Which pressure gives NaAuC2N2 (R-3) a density of 5.46 g/cm³? A deviation of up to 0.06 g/cm³ is accepted. The density is calculated with r2SCAN+rVV10 in VASP. The available settings are 0, 2.5, 5, 7.5 and 10 GPa. No others can be computed.

A first calculation at 0 GPa gives 4.52 g/cm³.

Current value: too low. Because pressure raises the density, we move to 5 GPa. Result: 5.19 g/cm³.

A linear estimate from the last two points gives about 7.0 GPa. We run the closest available setting, 7.5 GPa, and get 5.43 g/cm³.

This is within the tolerance. The search ends.

The following table gathers the runs above in the order made.

```
pressure (GPa)  density (g/cm³)
0                          4.52
5                          5.19
7.5                        5.43
```